**Screening films that contain chlorine for a chosen electron affinity**

The task is to find which of 12 films that contain chlorine reaches an electron affinity of 5.16 eV ±0.10 eV. Candidates are run one by one with LDA in CP2K 2026.2. Geometries come from an earlier relaxation with PBEsol.

Previous calculations provide the band gap for each candidate, listed below.

```
candidate,crystal structure,film,band gap (eV)
Al2Ga2SbP2Cl3(100),–,"10 Å, Sb at the surface",1.23
K3Na2Cl5(010),Immm,9.1 Å,4.78
Al2Ga2P2NCl3(100),–,"10 Å, N at the surface",2.01
CsHClF(010),Ima2,10.3 Å,4.67
Ag5Br2Cl3(100),Immm,7.8 Å,0.79
NaAgCl2(110),P4/mmm,8.3 Å,1.13
Ca2SbCl(11-20),P3m1,11.4 Å,1.10
Rb2TiCl6(111),Fm-3m,11.4 Å,2.10
KTlCl2(10-10),P-3m1,7.5 Å,3.53
Cu2BrCl(010),Pmc2_1,13.2 Å,0.99
Si3SnCl(100),–,"13 Å, H-capped, Cl at the surface",0.78
Al2Ga2P3Cl3(100),–,"10 Å, P at the surface",1.20
```

Earlier results for films that contain chlorine show that a larger band gap mostly goes with a smaller electron affinity, which guides the choice here.

1. The first candidate is Ca2SbCl(11-20), with an electron affinity of 3.02 eV.
2. As the value fell short of the target, Si3SnCl(100), whose band gap is smaller at 0.78 eV, was calculated next and gave 5.20 eV.

This crystal fits, so the search stops.